Among 11 crystals that contain niobium, which has a volume per atom of 13.662 Å³, within 0.200 Å³? To find out, we calculated the volume per atom of one candidate at a time with HSE06 in the unnamed code. The following table gives the known mean atomic mass of each candidate.

\begin{tabular}{lr}
\hline
candidate & mean atomic mass (u) \\
\hline
Nb2CoNi2Si4 (P3m1) & 52.72 \\
ZrTiNbN3 (Imm2) & 45.67 \\
Nb2C (Pnnm) & 65.94 \\
NbSe (WC type) & 85.94 \\
NbPd7 (I4/mmm) & 104.73 \\
Nb5C2N3 (P-6m2) & 53.06 \\
Ba2LaNbO6 (C2/m) & 60.25 \\
Nb4C3N (Fmm2) & 52.71 \\
TiNbMo2 (F-43m) & 83.17 \\
Nb2CuRu (Cmmm) & 87.61 \\
ScNbO4 (I4\_1/a) & 33.64 \\
\hline
\end{tabular}

Among crystals that contain niobium, a higher mean atomic mass mostly goes with a larger volume per atom, according to earlier results. This guides which candidate to try next.

The first candidate is NbSe, whose volume per atom comes out as 17.405 Å³.

This is above the target, so we turned to Nb5C2N3, whose mean atomic mass of 53.06 u is lower. Its result is 10.906 Å³.

Fitting a straight line to the last two results gives a mean atomic mass of about 67.00 u for the target. The next candidate is Nb2C (65.94 u), the nearest one remaining, which gives 13.801 Å³.

That matches the target of 13.662 Å³, so this is the crystal sought, found after three runs.